# The density of crystals that contain germanium and the search for a match

We look among 14 crystals that contain germanium for a density of 4.765 g/cm³, within 0.200 g/cm³. The density is computed for a single candidate at a time, using MACE-MPA-0 in MACE. The mean atomic mass of every candidate is already known. The table lists it.

| candidate | structure | mean atomic mass (u) |
|---|---|---|
| Si3Ge4Sn | I-42m | 61.7 |
| Ge2SeS | Pmmn | 64.1 |
| Zr2HfGeO8 | I-42m | 46.8 |
| Ru3Ge | P6_3/mmc | 94.0 |
| TiBe2GeO6 | R3 | 23.5 |
| GeS | R3m | 52.3 |
| Ge7Sn5 | C2 | 91.8 |
| TaMoSi2Ge2 | Amm2 | 79.7 |
| ZrSi3Ge2N8 | C2/m | 30.9 |
| HfTiGe2O6 | Amm2 | 46.8 |
| ZrSi5Ge2C4 | R3 | 35.4 |
| Si2GeSnC2 | Imm2 | 45.3 |
| Hf2GeO6 | P-3m1 | 58.4 |
| Si7Ge | R3m | 33.7 |

A rule of thumb guides the next pick. In earlier results for crystals that contain germanium, those with a higher mean atomic mass mostly have a higher density.

First up is ZrSi5Ge2C4, with a density of 4.187 g/cm³.

The result is below the target. We turn to a crystal with a higher mean atomic mass: Si2GeSnC2, at 45.3 u. Its result is 4.931 g/cm³.

That is close enough to 4.765 g/cm³. The search among the crystals ends here.